## Screening crystals of space group R3m for a target volume per atom

The task is to find, among 12 crystals of space group R3m, one whose volume per atom is 25.91 Å³ within 0.80 Å³. Calculations use rev-vdW-DF2 in VASP 6.6.1, one crystal at a time.

Each candidate's mean atomic mass is known beforehand, as listed below.

| candidate | mean atomic mass (u) |
|---|---|
| SiPbBi2 | 163.31 |
| PdPtSe2 | 114.86 |
| WC | 97.93 |
| AlInBrN | 58.93 |
| ScSnBiTe4 | 126.15 |
| ZnSnTe2 | 109.82 |
| CdSiTe2Se | 94.93 |
| TiBeTeC | 49.12 |
| GeSn3C6 | 50.08 |
| InSnSbTe4 | 123.67 |
| Si3C2 | 21.66 |
| MgSnTeS | 75.67 |

Earlier results for crystals of space group R3m show that those with a higher mean atomic mass mostly have a larger volume per atom. This guides the choice here.

For Si3C2, the first candidate, the result is 11.94 Å³. Too low, so next is CdSiTe2Se, with its higher mean atomic mass (94.93 u). It comes out at 26.09 Å³. CdSiTe2Se hits the target of 25.91 Å³ with 26.09 Å³, after two runs.